We have 14 crystals that contain copper and want one whose maximum atomic spin moment is 0.51 μB, plus or minus 0.10 μB. One candidate at a time, we calculate it with PBE in Quantum ESPRESSO 7.5. From earlier calculations, we already know the mean nearest-neighbour distance of each candidate:

```
candidate	mean nearest-neighbour distance (Å)
MnCuTe2 (P-3m1)	2.8113
CoNi2Cu3 (Pmmm)	2.4917
CoNiCu (Imm2)	2.4873
Co4Cu3Ag (I4/mmm)	2.5118
CoNiCuIr (Pmm2)	2.5459
Co2CuO4 (spinel)	1.9232
CoNi2Cu2 (I4/mmm)	2.4787
RbAlCuN2 (P-4m2)	2.1972
NiCu (C2/m)	2.4766
Mn2In8CuAu (P422)	2.8129
Fe2Co3Cu3 (P-4m2)	2.5036
BaYCuAgO5 (P4mm)	2.1633
CuClF (half-Heusler)	2.4329
Li2CuWMoO8 (P1)	1.8724
```

For crystals that contain copper, the mean nearest-neighbour distance and the maximum atomic spin moment have mostly risen together in earlier results: a larger mean nearest-neighbour distance, a larger maximum atomic spin moment. That tells us where to look next.

For the first run we take Mn2In8CuAu and get 3.34 μB.

We're over the target, so the next candidate should have a smaller mean nearest-neighbour distance. BaYCuAgO5 has 2.1633 Å, and it comes out at 0.00 μB.

Fitting a straight line through the last two results gives a mean nearest-neighbour distance near 2.2625 Å. We pick RbAlCuN2, at 2.1972 Å, the nearest one left, and get 0.29 μB.

Since that's too low, we look for a larger mean nearest-neighbour distance. For CuClF the mean nearest-neighbour distance is 2.4329 Å, and the result is 0.57 μB.

That meets the target of 0.51 μB within the tolerance, so this crystal is the answer. The search took four runs.